Our target is a mean nearest-neighbour distance of 2.27 Å, with a tolerance of 0.02 Å. The candidates are 9 crystals of two elements. We compute their mean nearest-neighbour distances one by one with PBEsol in Quantum ESPRESSO.

The mean atomic mass of each candidate is already known. It is listed below.

| candidate | structure | mean atomic mass (u) |
|---|---|---|
| FePd | P4/mmm | 81.13 |
| Ni3Au | R-3m | 93.26 |
| NiMo2 | fluorite | 83.53 |
| V4C | Pm-3m | 43.16 |
| Al4Pt | I4/m | 60.60 |
| HgTe | P3_121 | 164.09 |
| ZrHf | WC type | 134.86 |
| Al5Ni | P4/mmm | 32.27 |
| WMo6 | Fmmm | 108.51 |

For crystals of two elements, earlier results link the mean atomic mass to the mean nearest-neighbour distance. A higher mean atomic mass mostly comes with a larger mean nearest-neighbour distance. The search follows this trend.

Step 1: calculate ZrHf. The result is 3.12 Å.

This is too high. So we choose a crystal with a lower mean atomic mass: V4C, with 43.16 u. It gives 2.13 Å.

A linear estimate from the last two results suggests a mean atomic mass of about 56.13 u. Among those left, Al4Pt is nearest, at 60.60 u. Its result is 2.72 Å.

Step one is to fix the range. By the search rule and the results so far, the mean atomic mass of the wanted crystal lies between 43.16 u and 60.60 u. Step two is to compare the untried candidates with this range. No candidate falls within it. The closest result stays with V4C, at 2.13 Å.